### Effect of pressure on the mean nearest-neighbour distance of AgW (CsCl type)

The aim is to find the pressure at which the mean nearest-neighbour distance of AgW (CsCl type) reaches 2.7028 Å, within 0.0010 Å. This is determined by calculations with LDA in Quantum ESPRESSO 7.5. Results may be obtained at 0, 2, 4 and 8 GPa, but not at intermediate or other settings.

The initial run is made at 0 GPa and gives 2.7309 Å. At this stage the result was too high. It is known that pressure usually brings the atoms closer together. Accordingly, the search moved to 4 GPa, where the calculated value was 2.7165 Å. Drawing a straight line through the two latest results gives about 7.8 GPa for the target. The run is made at 8 GPa, the nearest available setting, and yields 2.7033 Å. This satisfies the tolerance. In total the search comprised three runs.